Problem: find the share of Si replaced by Al for which the calculated lattice parameter c of Si5Sn (Imm2) lies within 0.02 Å of 5.62 Å. Method: r2SCAN, in VASP. Only the following settings are available for runs: 0, 4, 10 and 20 %.

We begin at 10 % and obtain 5.70 Å.

We are above the target and do not yet know in which direction the value falls, so a second run is made at 0 %. It yields 5.63 Å. We can stop here: at 0 % the value is 5.63 Å, close enough to the target of 5.62 Å.